Goal: find, among 11 crystals that contain lead, a crystal whose longitudinal speed of sound is 3.40 km/s give or take 0.10 km/s. Method: PBEsol, code: GPAW, one crystal per run.

For every candidate we already know the mean atomic mass. It is listed below.

<table>
<tr><th>candidate</th><th>mean atomic mass (u)</th></tr>
<tr><td>BaPbBi2 (P4/mmm)</td><td>190.62</td></tr>
<tr><td>ZnNi2Pb (Heusler)</td><td>97.49</td></tr>
<tr><td>Li2MgPb (P6_3/mmc)</td><td>61.35</td></tr>
<tr><td>BaPb2 (CdI2 type)</td><td>183.91</td></tr>
<tr><td>Cs2CdPbF6 (Fm-3m)</td><td>69.94</td></tr>
<tr><td>Cs2CdPbBr6 (Fm-3m)</td><td>106.49</td></tr>
<tr><td>Sc3PbC (Pm-3m)</td><td>70.82</td></tr>
<tr><td>Ga2CdPbAs4 (I-42m)</td><td>94.84</td></tr>
<tr><td>SrPbO3 (cubic perovskite)</td><td>68.56</td></tr>
<tr><td>CsPbBr3 (cubic perovskite)</td><td>115.96</td></tr>
<tr><td>BaPb2P2 (P-3m1)</td><td>122.74</td></tr>
</table>

Among crystals that contain lead, a higher mean atomic mass mostly goes with a lower longitudinal speed of sound, according to earlier results. This tells us where to look first. The first candidate is CsPbBr3. Its longitudinal speed of sound comes out as 2.66 km/s. Below target, so we go to Ga2CdPbAs4, whose mean atomic mass is lower at 94.84 u. Result: 3.98 km/s. From the two latest results, a straight line gives a mean atomic mass of roughly 104.12 u. Among those left, Cs2CdPbBr6 is nearest with 106.49 u, and its result is 2.80 km/s. Drawing a straight line through the last two points, we expect the target near a mean atomic mass of 100.57 u. So we take ZnNi2Pb (97.49 u) and get 3.68 km/s. No crystal was found in this search. The rule we followed, read together with the values calculated so far, puts the mean atomic mass of the wanted crystal between 97.49 u and 106.49 u. We have no untried candidate in that interval, so the search stops. Of everything computed, ZnNi2Pb came nearest, with 3.68 km/s.